Finding a target Fermi velocity among crystals of two elements

Among 10 crystals of two elements, the search looks for one with a Fermi velocity of 2.727 ×10⁵ m/s (within 0.300 ×10⁵ m/s). Each candidate is calculated separately with PBE+D3(BJ) in VASP.

For each candidate, the mean nearest-neighbour distance is already known from previous calculations. These values are listed below.

\begin{tabular}{lrr}
\hline
candidate & structure & mean nearest-neighbour distance (Å) \\
\hline
Sr2N & R-3m & 2.60 \\
Al2Cu & I4/mmm & 2.61 \\
InSb & P4/nmm & 3.02 \\
AgSn3 & P-3m1 & 3.08 \\
ZrCl & wurtzite & 2.59 \\
CdTe & NiAs type & 3.03 \\
CuCl2 & R-3m & 2.42 \\
LaTe & rock salt & 3.20 \\
NaS2 & CdI2 type & 2.64 \\
CuSn2 & I4/mmm & 2.85 \\
\hline
\end{tabular}

Earlier results for crystals of two elements show that those with a larger mean nearest-neighbour distance mostly have a higher Fermi velocity. This guides the choice of candidates.

1. The search begins with CuSn2, which gives 10.173 ×10⁵ m/s.
2. To bring the result down, the search picks a crystal with a smaller mean nearest-neighbour distance: CuCl2 (2.42 Å). It gives 1.447 ×10⁵ m/s.
3. The last result is too low, so a crystal with a larger mean nearest-neighbour distance is next: Sr2N, whose mean nearest-neighbour distance is 2.60 Å. It gives 4.438 ×10⁵ m/s.
4. By a linear estimate from the last two results, the target corresponds to a mean nearest-neighbour distance near 2.50 Å. The closest remaining candidate is ZrCl (2.59 Å), which yields 2.603 ×10⁵ m/s.

This crystal meets the target of 2.727 ×10⁵ m/s, which ends the search.